# Tuning the minimum direct gap of Al5InTe3Se3 (single layer) by biaxial strain in its plane

Calculations with GLLB-SC in GPAW were used to determine at which biaxial strain in its plane the minimum direct gap of Al5InTe3Se3 (single layer) came to 3.004 eV, within 0.030 eV. Prior to these calculations, r2SCAN had been used to relax the crystal structures. Runs could be performed only at 0, +1, +2 and +4 %.

The first run, at 0 %, gave 3.139 eV. Since the first run was at the limit of the range and gave too high a value, every remaining candidate lay on one side of it. The following run used +2 % and returned 2.881 eV. A linear estimate from the last two runs put the target at about +1.0 %, so the next run was made at the nearest available setting, +1 %. It gave 3.002 eV. This met the target within the tolerance, which concluded the search.